Selecting among crystals that contain palladium by transverse speed of sound

Which of the 15 crystals that contain palladium has a transverse speed of sound of 2.158 km/s? A result within 0.060 km/s is accepted, and the transverse speed of sound is obtained for each candidate separately from MACE-MPA-0 calculations in MACE 0.3.16.

The following table gives the known mean atomic mass of every candidate.

| candidate | mean atomic mass (u) |
|---|---|
| Co2PdB (Pnma) | 59 |
| MnPdSi (P-62m) | 63 |
| Pd3Ir (Cu3Au type) | 128 |
| Pd6Si2Ge (P-6) | 85 |
| Ba2PdPbO4 (I4/mmm) | 82 |
| CuPdIr4 (P4/mmm) | 156 |
| ScPdSb (half-Heusler) | 91 |
| TiNi2PdGe4 (Pm) | 70 |
| Ag5PdSn2 (Pmm2) | 110 |
| NiPdGe2 (P2_1/m) | 78 |
| CuPd3 (I4/mmm) | 96 |
| Co2NiPdSi8 (C2/m) | 42 |
| MnFePdPt (Pmmm) | 103 |
| CoPdSi2 (Pmc2_1) | 55 |
| InAuPdSn (P3m1) | 134 |

Earlier results for crystals that contain palladium show a tendency for a higher mean atomic mass to go with a lower transverse speed of sound, and this tendency guides the search.

The first candidate chosen is Ag5PdSn2. Its transverse speed of sound is calculated as 1.421 km/s. A value below the target calls for a crystal with a lower mean atomic mass. The choice falls on Co2PdB (59 u), which yields 2.694 km/s. The value lies above the target. A candidate with a higher mean atomic mass is therefore needed, and ScPdSb, with 91 u, is calculated, giving 2.239 km/s. A straight line through the last two results puts the target at a mean atomic mass of about 97 u. Of the remaining candidates, CuPd3 comes nearest (96 u), and it gives 2.138 km/s. This crystal is therefore the one sought, and the search is ended.